This memo records a search among 12 crystals of the Cu3Au type for a Debye temperature of 380.38 K within 10.00 K, calculating one candidate at a time with PET-OMAD-S in UPET. Mean nearest-neighbour distance for each candidate, from earlier calculations:

```
candidate  mean nearest-neighbour distance (Å)
AlCu3                                     2.57
RhRu3                                     2.66
ZrIr3                                     2.78
Ni3Si                                     2.45
Pd3Ir                                     2.73
TaZn3                                     2.73
Pd3Ru                                     2.72
Pt3Ge                                     2.77
CaLa3                                     3.70
PdRu3                                     2.68
AgMo3                                     2.79
Cu3As                                     2.61
```

The choice of candidate follows a trend seen in earlier results for crystals of the Cu3Au type. There, a larger mean nearest-neighbour distance mostly comes with a lower Debye temperature.

First run: CaLa3, giving 126.00 K. The result is below the target, so the next candidate has a smaller mean nearest-neighbour distance: AgMo3, at 2.79 Å. It gives 368.57 K. Since the value falls short of the target, Pt3Ge is chosen next for its smaller mean nearest-neighbour distance of 2.77 Å. Result: 251.36 K. Against the rule of thumb, Pt3Ge moved the result away from the target. The mean nearest-neighbour distance does not determine the outcome alone. The search goes on. To raise the value, a crystal with a smaller mean nearest-neighbour distance is taken: AlCu3, at 2.57 Å. Its result is 380.38 K. This crystal is the one sought. The search is complete.